## Selecting from crystals that contain iodine by maximum zone-centre phonon frequency without LO shift

Calculations with PET-OMat-S+D3(BJ) in UPET, one candidate at a time, look for a maximum zone-centre phonon frequency without LO shift of 331.1 cm⁻¹ within 20.0 cm⁻¹ among 11 crystals that contain iodine.

Known volumes per atom of the candidates, taken from earlier calculations, are listed below.

| candidate | structure | volume per atom (Å³) |
|---|---|---|
| Mg2PI | R-3m | 22.7 |
| BaI2 | Pnma | 41.6 |
| LuCuIN | P3m1 | 19.4 |
| LuCuBiI | P3m1 | 29.2 |
| MgInSe2I | P2/m | 28.1 |
| TiPbI3Cl3 | P3 | 34.5 |
| Cd2PI | R3m | 31.2 |
| Be2PI | P3m1 | 19.6 |
| H2C9S2I2N2 | P-1 | 15.5 |
| CsTlICl | P4mm | 45.4 |
| NbBiI8 | C2/m | 38.9 |

Among crystals that contain iodine, those with a larger volume per atom have mostly had a lower maximum zone-centre phonon frequency without LO shift in earlier results, which guides the search.

The first candidate, H2C9S2I2N2, gives 3124.5 cm⁻¹.

The result is too high, which points to a larger volume per atom. The next candidate is therefore BaI2, with a volume per atom of 41.6 Å³, and it gives 110.3 cm⁻¹.

By a straight line through the last two results, the target lies near a volume per atom of 39.7 Å³. NbBiI8, at 38.9 Å³, comes nearest and gives 207.7 cm⁻¹.

Linear estimate for volume per atom: about 35.5 Å³. Next TiPbI3Cl3, the nearest remaining at 34.5 Å³: 325.9 cm⁻¹.

This crystal is the one looked for, and the search ends here.